Using PBE in SIESTA, we searched for the biaxial strain in the (001) plane giving a maximum atomic spin moment of 1.168 μB for VO2 (C2/m), to within 0.004 μB. The search was limited to the settings for which runs were possible, namely -0.8, 0, +0.8 and +1.6 %.

A first run at +0.8 % gave 1.139 μB. As the value was too low and the direction unclear, we made a second run at 0 %. The result was 1.168 μB. It was within the tolerance, so the search stopped there.